## Search over pressure for a chosen lattice parameter c of MgZnO2 (R3m)

The task is to find the pressure at which the lattice parameter c of MgZnO2 (R3m) reaches 31.6823 Å, within 0.0300 Å. Each run is a PBE calculation in CP2K. The workflow accepts 0, 2, 4, 6 and 8 GPa as settings and no others.

The search starts at 0 GPa, where the result is 32.0353 Å. The result is too high, and because pressure usually shortens the lattice parameters, the search moves to 2 GPa. This run gives 31.8592 Å. Drawing a straight line through the last two results puts the target near 4.0 GPa. The next run uses 4 GPa and gives 31.6938 Å. The result matches the target 31.6823 Å within the tolerance, so no further runs are needed.